One of 12 crystals of four elements is to be identified whose formation energy comes to −0.65 eV/atom, within 0.09 eV/atom. The candidates are calculated in turn with r2SCAN in VASP 6.6.1.

Values of the mean nearest-neighbour distance are available for every candidate from prior calculations. They are given in the table.

| candidate | mean nearest-neighbour distance (Å) |
|---|---|
| Zr2HfVN4 (Pmm2) | 2.222 |
| MgZnCd2Te4 (Pm) | 2.736 |
| Al4NiPt2Rh (Cmmm) | 2.551 |
| YScAlN3 (C2/m) | 2.095 |
| TaSi3Ge3C (P3m1) | 2.220 |
| Ti4PdPt3Si4 (P-43m) | 2.532 |
| Al5Ni3CuRu (P4mm) | 2.509 |
| HfSi2PbO8 (P3) | 1.678 |
| ZnAgAsO4 (I-4) | 1.835 |
| GaIn3Te3Se (Cm) | 2.952 |
| Sr2ZrSnO6 (Fm-3m) | 2.215 |
| YSc2InN4 (Pmm2) | 2.279 |

Within crystals of four elements, those with a larger mean nearest-neighbour distance have in earlier results mostly shown a higher formation energy. The next candidate is chosen with this in mind. Starting with YSc2InN4, one obtains −1.55 eV/atom. This is too low, so a crystal with a larger mean nearest-neighbour distance is taken next: MgZnCd2Te4, with a mean nearest-neighbour distance of 2.736 Å. It gives −0.67 eV/atom. With this result the search among the crystals is complete, after two runs.